Target: a lattice parameter b of 2.94 Å for Li6BrF5 (P2/m), within 0.01 Å, to be reached by adjusting the pressure. Runs use PET-OMAD-S in UPET 0.3.1. Runs are possible only at 0, 2, 4 and 6 GPa.

Run one is at 0 GPa and gives 3.00 Å. Pressure usually shortens the lattice parameters. With the current value too high, that points to 4 GPa, which gives 2.96 Å. By a straight line through the last two points, the target lies at about 6.0 GPa. The run at 6 GPa, the closest setting available, gives 2.94 Å. The search ends with this run, as the result lies within the tolerance.